Among 12 crystals of space group Immm that contain nitrogen, one was sought whose shear modulus came to 190 GPa, to within 3 GPa. The candidates were calculated one by one with PBEsol, using VASP 6.6.1.

Values of the formation energy, known for each candidate from earlier work, are given in the table below.

```
candidate	formation energy (eV/atom)
Hf3BN2	-1.5807
GaIn2N3	0.0857
Ga2InN3	-0.0208
HfTi2N3	-1.9416
HfTi4N5	-1.9410
Sc2InN3	-1.3037
Y2Sc3N5	-1.9436
YSc2N3	-1.9685
Sc2GaN3	-1.3996
Sc2AlN3	-1.7568
Sc3In2N5	-1.1628
ScTi2N3	-1.9925
```

Among crystals of space group Immm that contain nitrogen, a higher formation energy had mostly gone with a lower shear modulus in earlier results. The choice of candidates followed this trend.

The first candidate was Y2Sc3N5, whose shear modulus came out at 142 GPa. Too low a value led to ScTi2N3, whose formation energy of −1.9925 eV/atom was lower. The calculation gave 189 GPa. This crystal was therefore the one sought, and the search ended after two runs.